### Finding the biaxial strain in the (100) plane that gives WMoSiC (Pmm2) a chosen volume per atom

Calculations in UPET 0.3.1 with PET-OMAD-S are used here. They should find the biaxial strain in the (100) plane at which WMoSiC (Pmm2) reaches a volume per atom of 12.78 Å³, within 0.01 Å³. The choice of settings is fixed. Calculations can be done at -0.5, 0, +0.5 and +1 %, and at no other values.

The first run, at 0 %, gives 12.70 Å³. We know that stretching a crystal usually gives it more volume. The current value is too low. This points to +1 % as the next setting. The result is 12.85 Å³. Next comes a linear estimate. The last two runs point to about +0.53 %. At +0.5 %, the closest setting, the result is 12.77 Å³. The result matches 12.78 Å³ within the tolerance. We stop here.

The next table collects the runs described above. Their order is the order in which they were made.

```
strain (%)	volume per atom (Å³)
0	12.70
1	12.85
0.5	12.77
```